Ta5W2C7 (R-3m): strain along [1-100] under uniaxial stress needed for a given volume per atom

Target: a volume per atom of 10.85 Å³ (within 0.01 Å³) for Ta5W2C7 (R-3m). The strain along [1-100] under uniaxial stress is varied and each setting is calculated with r2SCAN in the unnamed plane-wave code. The answer is limited to the computed settings, which are -2, -1, 0, +1 and +2 %.

The search begins at 0 % with a result of 10.90 Å³. The value so far is too high. Since stretching a crystal usually gives it more volume, the next run uses -2 %, which gives 10.80 Å³. By linear estimate from the last two runs, the target lies near -1.0 %. The run at -1 %, the closest setting available, gives 10.85 Å³. With 10.85 Å³ at -1 %, the result is within tolerance, and the search ends after three runs.

The table that follows lists each run described above, in order.

| strain (%) | volume per atom (Å³) |
|---|---|
| 0 | 10.90 |
| -2 | 10.80 |
| -1 | 10.85 |